Finding the pressure at which BaMnO3 (P6_3/mmc) reaches a target lattice parameter c

We want a lattice parameter c of 4.833 Å for BaMnO3 (P6_3/mmc), within 0.003 Å. The setting to change is the pressure. All runs are PBEsol calculations in VASP. Only a fixed set of settings can be used. These are 0, 1.5, 3 and 4.5 GPa.

We start at 4.5 GPa. The result is 4.794 Å. From physics we know that pressure usually shortens the lattice parameters. The current value is too low, so we move to 3 GPa. The result is 4.814 Å.

We draw a straight line through the last two results. It meets the target near 1.6 GPa. We run at 1.5 GPa, the closest setting, and get 4.834 Å. This is close enough to 4.833 Å. The search ends after three runs.